Which of the films with (11-20) faces has the wanted electron affinity

Goal: find, among 11 films with (11-20) faces, a crystal whose electron affinity is 3.43 eV within 0.04 eV. Calculations use HSE06+D3(BJ) in VASP 6.6.1, one candidate at a time. Structures were relaxed beforehand with r2SCAN. Previous calculations give these band gaps for the candidates.

```json
[
  {"candidate": "BaAgAs(11-20)", "crystal structure": "P6_3/mmc", "film": "6.8 Å", "band gap (eV)": 0.511},
  {"candidate": "Al2GaIn2P5(11-20)", "crystal structure": "R3m", "film": "8.0 Å", "band gap (eV)": 2.104},
  {"candidate": "InGaZnO4(11-20)", "crystal structure": "R3m", "film": "8.2 Å", "band gap (eV)": 3.041},
  {"candidate": "ZnHgTeS(11-20)", "crystal structure": "P3m1", "film": "4.3 Å", "band gap (eV)": 2.931},
  {"candidate": "ZnSe(11-20)", "crystal structure": "wurtzite", "film": "8.1 Å", "band gap (eV)": 3.229},
  {"candidate": "Ga2InSbAs2(11-20)", "crystal structure": "P3m1", "film": "6.4 Å", "band gap (eV)": 0.894},
  {"candidate": "ZnCdO2(11-20)", "crystal structure": "P3m1", "film": "10.1 Å", "band gap (eV)": 2.019},
  {"candidate": "ZnHgTeSe(11-20)", "crystal structure": "P3m1", "film": "4.3 Å", "band gap (eV)": 2.781},
  {"candidate": "Ga3In2As4P(11-20)", "crystal structure": "R3m", "film": "4.1 Å", "band gap (eV)": 2.327},
  {"candidate": "CdHgSeS(11-20)", "crystal structure": "R3m", "film": "8.6 Å", "band gap (eV)": 1.886},
  {"candidate": "In2SbP(11-20)", "crystal structure": "P3m1", "film": "4.4 Å", "band gap (eV)": 2.281}
]
```

Within films with (11-20) faces, earlier results mostly pair a larger band gap with a smaller electron affinity. The selection follows this. The search starts with Al2GaIn2P5(11-20), whose electron affinity comes out at 3.81 eV. The result lies above the target, so the search moves to a larger band gap. ZnHgTeSe(11-20), at 2.781 eV, gives 3.41 eV. That matches the target within tolerance, and the search ends with this crystal.